Goal: find among 9 crystals of three elements a crystal whose volume per atom is 8.9 Å³, within 0.8 Å³. Each candidate was calculated separately with r2SCAN in VASP. The candidates and their already known mean atomic masses were as follows.

```
candidate,structure,mean atomic mass (u)
ZnSiO3,R32,28.29
NbSiC2,P6_3mc,36.25
Mg2CuGe,F-43m,46.20
NaPbI3,cubic perovskite,122.18
GaAlSb2,C222,85.06
In2Cu3Sb,Amm2,90.34
Zn4HgTe5,I-4,110.01
CoAuSn8,C222,120.56
Si3GeO8,Cmmm,23.74
```

The choice followed earlier results for crystals of three elements, in which a higher mean atomic mass was mostly accompanied by a larger volume per atom.

1. The first candidate was NbSiC2, and its volume per atom came out as 12.3 Å³.
2. The value was above the target. We moved to a lower mean atomic mass and took Si3GeO8 (23.74 u), which gave 8.2 Å³.

That matched the target of 8.9 Å³, and no further crystals were checked.